Tuning the mean nearest-neighbour distance of WMo3Se3S5 (Pm) through the share of S replaced by Te

At which share of S replaced by Te does the mean nearest-neighbour distance of WMo3Se3S5 (Pm) reach 2.57 Å, to within 0.01 Å? Calculations with rev-vdW-DF2 in VASP answer the question. The available runs cover 0, 20, 60, 80 and 100 % and nothing in between.

Starting from 0 %, the calculation gives 2.44 Å. The search began at one boundary of the settings, where the value proved too low. Moving to the only side left, it tries 60 % and finds 2.54 Å. Treating the change between the last two runs as linear, we expect the target near 78 %. The run at 80 %, the nearest available, gives 2.57 Å. With the target reached within the tolerance, no further runs are needed. In total the search took three runs.